Candidates come from a set of 9 films with (100) faces, and HSE06 calculations in VASP 6.6.1 give the ionisation energy of each in turn until one reaches 5.399 eV, within 0.080 eV. A relaxation with PBE precedes these calculations and supplies the crystal structures.

Earlier calculations provide the following values of the band gap for the candidates.

| candidate | crystal structure | film | band gap (eV) |
|---|---|---|---|
| SiSn(100) | Pmm2 | 10.7 Å, H-capped | 1.5 |
| ZnHg2Te3(100) | Imm2 | 9.1 Å | 1.5 |
| Na2BiSbO4(100) | C2 | 14.7 Å | 2.4 |
| NbCuO3(100) | C2/m | 7.6 Å | 2.7 |
| In3AsP2(100) | I-4m2 | 8.5 Å | 1.7 |
| Al3Sb2P(100) | I-4m2 | 4.2 Å | 1.9 |
| ZrO2(100) | P4_2/nmc | 16.3 Å | 5.0 |
| Si3S2O4(100) | – | 8 Å, S at the surface | 5.8 |
| AlGa3O6(100) | – | 12 Å, Al at the surface | 4.1 |

Earlier results for films with (100) faces show that those with a larger band gap mostly have a higher ionisation energy. This guides the choice of the next candidate.

1. The first candidate is Na2BiSbO4(100), with an ionisation energy of 6.248 eV.
2. This is too high, so the next candidate has a smaller band gap: SiSn(100), at 1.5 eV. It gives 4.885 eV.
3. The last two results suggest, by a linear estimate, a band gap of about 1.8 eV, so the next candidate is Al3Sb2P(100) (1.9 eV). Its result is 5.454 eV.

That identifies the crystal in question, which ends the search after three runs.